Finding the strain along [010] under uniaxial stress that gives TaW12Mo (P-1) the wanted density

So here's the problem: for TaW12Mo (P-1), what strain along [010] under uniaxial stress gives a density of 18.404 g/cm³, to within 0.010 g/cm³? We'll work it out with r2SCAN calculations in the unnamed plane-wave code. We can only run the calculation at a fixed set of settings, namely 0, +1, +2 and +3 %.

The first run, at +2 %, gives 18.248 g/cm³. The value so far is too low. We know that stretching a crystal usually lowers its density, so the next setting should lie on the side that corrects this. That points to 0 %, which gives 18.398 g/cm³. Since this is within the tolerance of the target value, there is no need for another run.